For CoPdO2 (R-3m), the strain along [1-100] under uniaxial stress is varied until the volume per atom equals 10.55 Å³ within 0.01 Å³. Each run is a PBE calculation in CP2K 2026.2. Calculations can be carried out for -4.5, -3, -1.5 and 0 % only, and at no other setting.

A first calculation at 0 % returns 10.63 Å³.

Stretching a crystal usually gives it more volume. With the value too high, this points to −1.5 % as the next setting. Result: 10.55 Å³. This is within tolerance of the target, and the search ends.